### Finding the strain along [0001] under uniaxial stress that gives Sc3Ga3In2 (P-6m2) the wanted volume per atom

We want the strain along [0001] under uniaxial stress at which Sc3Ga3In2 (P-6m2) has a volume per atom of 19.81 Å³, give or take 0.01 Å³. I used LDA in GPAW 26.7.0 to find it. At the moment the only settings I can compute are -1, 0, +1 and +2 %.

At 0 %, the first result is 19.73 Å³.
The current value is too low. The relevant fact here is that stretching a crystal usually gives it more volume. Following it, the next setting is +1 %. That run gives 19.81 Å³.
This is close enough to 19.81 Å³. The search ends after two runs.